Which of 12 crystals of space group P4/mmm has an elastic constant C13 of 163.6 GPa, within 4.0 GPa? This is found by calculations with PBEsol in the unnamed code, one candidate at a time.

Values of formation energy from earlier calculations are available for all candidates. They are shown here.

| candidate | formation energy (eV/atom) |
|---|---|
| TiNb3 | 0.0268 |
| ZrVN2 | -1.3986 |
| Ta2CuW | 0.0355 |
| La2CuAu | -0.4013 |
| Ti2CuW | -0.0767 |
| MgCo3O4 | -1.0782 |
| TiCu | -0.0630 |
| InAuSn2 | -0.0024 |
| TiTaB2 | -0.5577 |
| CoRuMo2 | 0.0487 |
| NbAl | -0.2814 |
| Mn6AlAgC2 | -0.0668 |

Earlier results for crystals of space group P4/mmm show that those with a higher formation energy mostly have a higher elastic constant C13. This is used to guide the choice.

The first choice is NbAl, with a result of 111.4 GPa. The result is too low. A higher formation energy is therefore sought. CoRuMo2 is chosen (0.0487 eV/atom), and it gives 227.0 GPa. The target is placed at a formation energy of about -0.1323 eV/atom by a straight line. The nearest candidate left is Ti2CuW, with -0.0767 eV/atom. It gives 117.3 GPa. The last two results are joined by a straight line. It meets the target near a formation energy of -0.0238 eV/atom. So InAuSn2 is taken, at -0.0024 eV/atom, and gives 66.3 GPa. The result for InAuSn2 does not follow the rule of thumb. It is further from the target. More than the formation energy must matter. The search continues. To raise the value, Ta2CuW is calculated (formation energy 0.0355 eV/atom, higher): 163.7 GPa. With this crystal, the search is complete after five runs.